For Si3Ge3SnC (Amm2), we look for the strain along [010] under uniaxial stress that gives a transverse strain of −0.389 % within 0.080 %. The transverse strain is calculated with PBEsol, using VASP. Only the following settings can be used in a run: -2, -1, +1 and +2 %.

Run 1 is at +2 % and gives −0.895 %.

At this point the result is too low. It is known that a crystal that is stretched in one direction usually shrinks across it. Applying this, the next setting is +1 %, and the run gives −0.429 %. This lies within the tolerance around the target, and the search is complete after two runs.